For In2SeS (P-6m2), the pressure was sought at which the calculated density equals 5.31 g/cm³ within 0.01 g/cm³. All runs used PBE+D3(BJ) in VASP 6.6.1. Runs are restricted to 0, 0.5, 1 and 1.5 GPa.

The search begins at 0 GPa, where the result is 5.09 g/cm³. It is known that pressure raises the density. With the current value too low, 1 GPa is chosen next and yields 5.26 g/cm³. Next, 1.5 GPa is chosen as the available setting nearest to 1.29 GPa, where a straight line through the last two results meets the target. It gives 5.33 g/cm³. Although 5.31 g/cm³ falls between the results for the neighbouring settings 1 GPa and 1.5 GPa, neither comes within the tolerance. Of the two, 1.5 GPa is closer, giving 5.33 g/cm³. Interpolating linearly between them places the target at about 1.36 GPa.

The table below collects every run from the preceding text, in the order of execution.

| pressure (GPa) | density (g/cm³) |
|---|---|
| 0 | 5.09 |
| 1 | 5.26 |
| 1.5 | 5.33 |